We sought the biaxial strain in the (001) plane at which the mean nearest-neighbour distance of TaSiAs (P4/nmm) reaches 2.589 Å, within 0.001 Å, using PET-OMAD-S calculations in UPET. Runs are available at -0.5, 0, +0.5 and +1 % and at no other settings.

Starting at 0 %, we obtain 2.596 Å. The value obtained so far is too high. Since stretching a crystal usually moves its atoms apart, the next run was made at -0.5 %, which gives 2.589 Å. This meets the target of 2.589 Å: at -0.5 %, the value is 2.589 Å. In total, two runs were required.